# A survey of crystals of space group Cm for a chosen Young's modulus

The question here is which of 12 crystals of space group Cm has a Young's modulus of 70.8 GPa, within 3.0 GPa, with the Young's modulus calculated for one candidate at a time at the MACE-MPA-0+D3(BJ) level in MACE 0.3.16. The volume per atom of each candidate is known from earlier calculations and is listed in the following table.

| candidate | volume per atom (Å³) |
|---|---|
| AlGaIn8Sb10 | 33.4 |
| AlGa3In2Sb6 | 30.5 |
| Zn3Al2GaTl3O12 | 12.2 |
| Ge2AsP | 21.9 |
| Cd4HgSe5 | 29.1 |
| Mg5CdTe5Se | 32.2 |
| Sn6Se11S | 25.5 |
| Cd4HgTe5 | 35.1 |
| Cd4HgS5 | 25.5 |
| In7As2P3N2 | 23.1 |
| Hg7Te5Se2 | 33.7 |
| MgZnO2 | 12.0 |

Earlier results for crystals of space group Cm point to a common trend: where the volume per atom is larger, the Young's modulus is mostly lower. This relation guided the choice of candidates.

The first candidate is Mg5CdTe5Se, whose Young's modulus comes out as 33.0 GPa. The value lies below the target, which points to a candidate whose volume per atom is smaller. For In7As2P3N2, with 23.1 Å³, the result is 71.5 GPa. This value matches the target of 70.8 GPa within the tolerance, so this crystal is the one sought.